Among 10 chlorine-doped crystals, we look for one with a maximum gap near the Fermi level of 1.107 eV, within 0.050 eV. We calculate candidates one by one with PBE in the unnamed code. Previous calculations supply the change in volume per atom for all candidates, which the table shows.

<table>
<tr><th>candidate</th><th>crystal structure</th><th>defect</th><th>change in volume (%)</th></tr>
<tr><td>Ta2O5</td><td>Cmmm</td><td>Cl-doped, cell of 28 atoms</td><td>3.1</td></tr>
<tr><td>TaNO</td><td>P2_1/c</td><td>Cl-doped, cell of 24 atoms</td><td>4.1</td></tr>
<tr><td>YTaO4</td><td>P2/c</td><td>Cl-doped, cell of 24 atoms</td><td>9.6</td></tr>
<tr><td>AgHF2</td><td>R-3m</td><td>Cl-doped, cell of 32 atoms</td><td>4.1</td></tr>
<tr><td>ZnS</td><td>R3m</td><td>Cl-doped, cell of 30 atoms</td><td>2.8</td></tr>
<tr><td>MgZnCd2S2O2</td><td>Amm2</td><td>Cl-doped, cell of 32 atoms</td><td>2.3</td></tr>
<tr><td>GaIn3O6</td><td>R3</td><td>Cl-doped, cell of 40 atoms</td><td>4.0</td></tr>
<tr><td>Mg4Zn3O7</td><td>C2/m</td><td>Cl-doped, cell of 42 atoms</td><td>5.2</td></tr>
<tr><td>Zn3CdSeS3</td><td>Cm</td><td>Cl-doped, +1.6% biaxial strain in the (001) plane, cell of 32 atoms</td><td>1.4</td></tr>
<tr><td>MgZnSe2</td><td>P3m1</td><td>Cl-doped, cell of 36 atoms</td><td>1.9</td></tr>
</table>

Earlier results on chlorine-doped crystals point to a trend: where the change in volume per atom is larger, the maximum gap near the Fermi level is mostly larger. This trend guides the choice.

1. We start with Cl-doped TaNO, whose maximum gap near the Fermi level comes out at 1.647 eV.
2. We need a lower value, so we choose Cl-doped MgZnCd2S2O2, with a smaller change in volume per atom of 2.3 %. Its result is 1.107 eV.

The result lies within the tolerance of the target, which makes this the crystal we seek.